At which pressure does the lattice parameter b of AlCuPt (Imma) come to 5.18 Å, give or take 0.01 Å? We answer this with PET-OMat-S runs in UPET 0.3.1. The available settings are limited to 0, 2.5, 5 and 10 GPa, and the answer must be sought among these.

The first run, at 0 GPa, gives 5.21 Å. 5 GPa is the next setting to try, since the current value is too high and pressure usually shortens the lattice parameters. It comes out at 5.14 Å. Drawing a straight line through the last two points puts the target near 2.1 GPa. So next is 2.5 GPa: 5.18 Å. Close enough to 5.18 Å, so we're done.